From 12 crystals that contain nitrogen, a crystal is to be identified whose Young's modulus is 292.16 GPa, within 10.00 GPa. The Young's modulus is obtained one candidate at a time from PET-MAD-S 1.6 calculations in UPET 0.3.1.

Earlier calculations provide the formation energy for every candidate, as shown below.

```
candidate     structure  formation energy (eV/atom)
HfTi2CN2           Imm2                     -1.7026
In4AsPN2          P-42m                     -0.0761
In6PN5               Cm                     -0.0778
AlIn2As2N          P3m1                     -0.3166
AlIn5SbAs3PN         P1                     -0.2731
TaWMo2N4           P3m1                     -0.3812
YSc4AlIn2N8        C2/m                     -1.4431
W3P2N               R32                     -0.1138
TaNb4C2N3            Pm                     -1.0276
ScAlN2           P4/mmm                     -1.6734
Y2Sc3InN6            Pm                     -1.6673
ZrHf5N4              Pm                     -1.5777
```

The choice is guided by earlier results for crystals that contain nitrogen: where the formation energy is higher, the Young's modulus mostly takes a smaller value. For AlIn5SbAs3PN, the first candidate, the calculation gives 77.79 GPa. To raise the result, the search moves to a lower formation energy: YSc4AlIn2N8, with -1.4431 eV/atom, gives 300.81 GPa. This crystal is therefore the one sought, and the search ends.